**Choosing the biaxial strain in the (0001) plane for a target in-plane stress in HfMoN2 (P-6m2)**

Our goal here: an in-plane stress of 4.3 GPa for HfMoN2 (P-6m2), within 1.0 GPa, by choosing the right biaxial strain in the (0001) plane. All runs are done with r2SCAN in the unnamed code. The available settings are -2, -1, +1 and +2 %. Nothing in between can be computed.

The first setting is −1 %, which gives −4.8 GPa. A value that is too low has to be corrected, and because more stretching needs more tensile stress, the correction means going to +1 %. That run gives 4.8 GPa. This value is close enough to the target, and we stop after two runs. Between the runs, an interpolation puts exactly 4.3 GPa at roughly +0.90 %.